Which of 12 crystals of space group R-3m reaches a minimum optical phonon frequency of 135.7 cm⁻¹, within 5.0 cm⁻¹? PBEsol calculations in the unnamed code test one candidate at a time.

From earlier calculations, the candidates have the following bulk moduli:

```
candidate    bulk modulus (GPa)
Ta2Al3Co                  184.3
Ti2CO                     241.7
Ag5Pt3                    176.4
Nb2Co3Mo                  251.8
In2SbP                     66.2
Pb8Te4SeS3                 51.0
ScInTe2                    37.8
Al4CuPt                   118.5
Cs4HfGeCl12                11.2
Pt4GeTe5                  110.7
AlGaAu2O4                 183.4
Ti3Mo2                    164.2
```

Earlier results for crystals of space group R-3m show that a higher bulk modulus mostly goes with a higher minimum optical phonon frequency, which guides the choice. Starting with Cs4HfGeCl12, the calculated minimum optical phonon frequency is 25.2 cm⁻¹. Since the result falls short of the target, the next candidate is chosen with a higher bulk modulus. This is Ti3Mo2, with a bulk modulus of 164.2 GPa, and its calculation yields 152.4 cm⁻¹. A straight line through the last two results puts the target at a bulk modulus of about 144.1 GPa. Of those left, Al4CuPt comes nearest (118.5 GPa) and gives 93.4 cm⁻¹. Search closed without a match. The results so far and the search rule place the wanted crystal at a bulk modulus between 118.5 GPa and 164.2 GPa, but none of the untried candidates falls in that range. The closest result was that of Ti3Mo2, at 152.4 cm⁻¹.